**Search among crystals that contain silicon for a target volume per atom**

This section describes a search among 11 crystals that contain silicon for a volume per atom of 13.7 Å³, with a tolerance of 0.5 Å³. Calculations are performed with PBEsol in GPAW, one candidate at a time.

Before the search, the mean atomic mass of each candidate is already available, as shown in the following table.

| candidate | structure | mean atomic mass (u) |
|---|---|---|
| Si8GeSn3 | P31m | 54.45 |
| HfSi2SnO8 | Imm2 | 40.11 |
| Ti3Ni3Si2Ge | P-6 | 49.83 |
| ZrHfCo4Si2Ge2 | Amm2 | 70.69 |
| SrZrRu6Si4 | P6/mmm | 74.80 |
| NiPtSiGe | Pmc2_1 | 88.62 |
| TaSiGe2 | P3m1 | 88.57 |
| Co3NiSiGe | P3m1 | 56.03 |
| Zr2TiTaSi4 | Pmmm | 65.45 |
| CoNi3Si8 | Cmmm | 38.31 |
| GeSiC2 | P6_3mc | 31.18 |

In earlier results for crystals that contain silicon, the volume per atom is mostly larger when the mean atomic mass is higher. The selection of candidates is based on this.

The search starts with CoNi3Si8, which gives 12.9 Å³. The last result falls short of the target. A candidate with a higher mean atomic mass is therefore calculated: HfSi2SnO8 (40.11 u), which yields 10.2 Å³. The result for HfSi2SnO8 moved away from the target, contrary to the rule of thumb, which shows that the mean atomic mass is not the only factor. The search is continued. A higher mean atomic mass is sought in the next candidate because the last result lies below the target. This leads to Co3NiSiGe, with 56.03 u, which gives 10.8 Å³. This result is below the target, so a crystal with a higher mean atomic mass is taken next: ZrHfCo4Si2Ge2, whose mean atomic mass is 70.69 u. It gives 13.7 Å³. The search ends here, since this crystal reaches the target of 13.7 Å³ within the tolerance after four runs.